Calculations with r2SCAN, done in VASP, are used to find the strain along [010] under uniaxial stress at which the volume per atom of ZrAlCu (Imma) comes to 16.413 Å³, within a tolerance of 0.030 Å³. For reference, the available settings are -3, -1.5, 0, +1.5 and +3 %, and no others.

The first run, at 0 %, gives 16.174 Å³.

It is known that stretching a crystal usually gives it more volume. With the current value too low, the next setting to try is +1.5 %, which yields 16.319 Å³.

A straight line through the last two runs reaches the target at about +2.5 %. The nearest available setting is +3 %, which gives 16.464 Å³.

Neither +1.5 % nor +3 % gives a result within the tolerance, although the target of 16.413 Å³ lies between them and they are neighbours. The closer of the two is +3 %, at 16.464 Å³. Linear interpolation puts the target at about +2.5 %.